# Finding the biaxial strain in the (001) plane that gives Si3GeC4 (Pmm2) a target density

The question here is at which biaxial strain in the (001) plane the density of Si3GeC4 (Pmm2) reaches 3.93 g/cm³, within 0.01 g/cm³, and we answer it with LDA calculations in CP2K 2026.2. Because runs can only be done at -3, -2, -1 and 0 %, the question has to be settled at one of these settings.

At -1 %, the first calculation yields 4.00 g/cm³. Our current value is too high. Physics points the way here: stretching a crystal usually lowers its density. Following that, we moved to 0 % and obtained 3.93 g/cm³. With that, the result sits within the tolerance of the target, and the search closes after two runs.